The biaxial strain in the (010) plane required for a chosen mean nearest-neighbour distance in ZrTiSi4 (Pmmn)

At which biaxial strain in the (010) plane does the mean nearest-neighbour distance of ZrTiSi4 (Pmmn) come to 2.523 Å, to within 0.001 Å? We answer this question with LDA calculations in VASP 6.6.1. Runs may be carried out at 0, +1, +2 and +3 %, and at no other settings.

The first run, at 0 %, gives 2.513 Å. We know from physics that stretching a crystal usually moves its atoms apart. With the present value too low, the appropriate next setting is +1 %, and the calculation there gives 2.518 Å. Drawing a straight line through the two most recent points, we expect the target at roughly +2.0 %. The closest setting we can use is +2 %. It gives 2.523 Å. This lies within the tolerance of the target, and the search ends here after three runs.